Using PBE in VASP, I vary the biaxial strain in the (11-20) plane until the density of Zr10Al6O (P-31m) is 5.669 g/cm³ to within 0.010 g/cm³. I can only run the calculations at -3.6, -2.4, -1.2 and 0 %.

At 0 % the result is 5.493 g/cm³. Result is too low. From physics, stretching a crystal usually lowers its density. Next I ran -1.2 %, and it gave 5.575 g/cm³.

By a straight line through the last two results, the target lies at about -2.6 %. I ran the nearest setting, -2.4 %, and got 5.662 g/cm³. This is within tolerance, so the search ends after three runs.